At what biaxial strain in the (001) plane does Li2CuS2 (P-4m2) reach an in-plane stress of −1.03 GPa, within 0.20 GPa? I addressed this with a series of PBE calculations in GPAW 26.7.0. Calculations can be carried out only at the following settings: -3, -1.5, +1.5 and +3 %.

I began at +3 % and obtained 1.50 GPa.

It is known that more stretching needs more tensile stress. As my value so far was too high, I moved to +1.5 %, where the calculation gave 0.86 GPa.

From a linear estimate through the last two points, the target should lie at roughly −2.9 %. I chose −3 % as the nearest available setting, which gave −2.26 GPa.

The last two runs, joined by a straight line, point to about −1.2 %. At −1.5 %, the closest available setting, I obtained −1.06 GPa.

This is close enough to −1.03 GPa to fall within the tolerance, so no further runs were needed.